My goal was to find, among 13 crystals of four elements, one whose band gap comes to 1.41 eV within 0.10 eV. I ran revPBE calculations in GPAW for one candidate at a time. The atomic positions and cells were taken from a prior r2SCAN relaxation. Here are the candidates with their mean atomic mass, which I had beforehand:

\begin{tabular}{lr}
\hline
candidate & mean atomic mass (u) \\
\hline
ZrPt3Si2Ge2 (Pm) & 110 \\
ScAlCu2O4 (C2/m) & 33 \\
NaLaZr2O6 (P4/mmm) & 44 \\
NaLaHf2O6 (P4/mmm) & 61 \\
ScNbPb2O6 (P4/mmm) & 65 \\
Pt2Ru2Si3Ge (Pm) & 94 \\
NaLaTi2O6 (P4/mmm) & 35 \\
GaIn3Ag3Sb (Pm) & 107 \\
Sc2BeP2S (P-6m2) & 32 \\
TaNbWC3 (I4mm) & 82 \\
KScZr2O6 (Pmm2) & 36 \\
LaTa2AlO8 (Cm) & 55 \\
ScTaN2O (Cmmm) & 54 \\
\hline
\end{tabular}

For crystals of four elements, previous results suggest that a higher mean atomic mass tends to mean a smaller band gap, and I picked candidates accordingly. I began with LaTa2AlO8 and found a band gap of 3.30 eV. Too high. Next I took Pt2Ru2Si3Ge, whose mean atomic mass is higher (94 u), and got 0.00 eV. Following a straight line through the last two results, the target lies at a mean atomic mass of about 77 u. The nearest crystal left is TaNbWC3 (82 u), and its result was 0.00 eV. Too low. Next I took NaLaHf2O6, whose mean atomic mass is lower (61 u), and got 3.59 eV. A linear estimate from the two latest results gives a mean atomic mass near 74 u. I picked ScNbPb2O6, whose mean atomic mass of 65 u is closest, and found 1.45 eV. So this one fits, and I did not need to look further.